The aim is to find, among 10 crystals that contain rhenium, a crystal whose formation energy is -0.718 eV/atom within 0.020 eV/atom. Each candidate is calculated in turn with PBE+D3(BJ) in GPAW.

Earlier calculations give the volume per atom of each candidate, as listed below.

| candidate | structure | volume per atom (Å³) |
|---|---|---|
| ReMo3S8 | Pmm2 | 17.123 |
| Ta3ReTe4S4 | Pm | 21.484 |
| ReMoS4 | Cm | 17.007 |
| Pt3ReSe2S6 | P2/m | 18.130 |
| V3ReSe2S6 | P3m1 | 16.938 |
| Re2Mo2TeSe5S2 | P3m1 | 19.303 |
| TaReSe2S2 | P3m1 | 18.975 |
| TaRe2WTe8 | Pm | 24.466 |
| ReWSe4 | Pm | 20.170 |
| ReMoSe4 | P-3m1 | 19.400 |

Earlier results for crystals that contain rhenium show that those with a larger volume per atom mostly have a higher formation energy, and this guides the choice. ReWSe4 comes first. Its formation energy is -0.390 eV/atom. That lies above the target. Choosing a smaller volume per atom leads to ReMoS4, at 17.007 Å³, which gives -0.725 eV/atom. It is therefore the crystal that was sought, and no further candidates need checking.